To find a shear modulus of 28.23 GPa, within 2.00 GPa, among 10 crystals that contain tin, we evaluate the candidates one at a time with PET-OMAD-S in UPET. The following table reports the volume per atom of each candidate as known from earlier calculations.

| candidate | structure | volume per atom (Å³) |
|---|---|---|
| Li2WSnO6 | P4/m | 11.25 |
| SiGeSn2N4 | Pmc2_1 | 13.21 |
| Zn4SiSn3As8 | C2 | 24.13 |
| InAu2Sn | P-6m2 | 22.06 |
| CuAgHgSnS4 | I-4 | 22.28 |
| ZrSnO4 | P2_1/c | 11.37 |
| Sn4TeSeS2 | Cmmm | 26.29 |
| Si3Ge2Sn3 | R3m | 25.85 |
| Ge3Sn2Te2Se3 | R3m | 25.36 |
| HfNiSn | half-Heusler | 18.39 |

Earlier results indicate that, within crystals that contain tin, the shear modulus is mostly lower where the volume per atom is larger. This trend guides the selection. We begin with Sn4TeSeS2 and obtain 22.72 GPa. Since the value is too low, the search moves to Ge3Sn2Te2Se3, whose volume per atom is smaller at 25.36 Å³. Its result is 19.79 GPa. Against expectation, Ge3Sn2Te2Se3 lands further from the target. The volume per atom alone does not govern the result, so we keep searching. Since the value is too low, the search moves to Zn4SiSn3As8, whose volume per atom is smaller at 24.13 Å³. Its result is 29.12 GPa. This matches the target of 28.23 GPa, and the search stops after three runs.